The target is a volume per atom of 27.546 Å³ for ZnPbTe2 (R-3m), with a tolerance of 0.090 Å³, and the setting to be varied is the pressure. The calculations are done with r2SCAN in VASP. The calculations are possible at the settings 0, 1, 2, 3 and 4 GPa and at no others.

The search begins at 0 GPa, where the result is 28.787 Å³. So far the value is too high. Since pressure lowers the volume per atom, the next setting should lie on the side that corrects this, and 2 GPa was chosen. It gave 27.748 Å³. The direction of the last step was right, but its size was not sufficient. At 3 GPa, further along, the calculation gives 27.292 Å³. The target of 27.546 Å³ lies between the results for 2 GPa and 3 GPa, which are neighbouring settings, yet neither result falls within the tolerance. The closest is 2 GPa, with 27.748 Å³. A straight line between the two results reaches the target at about 2.4 GPa.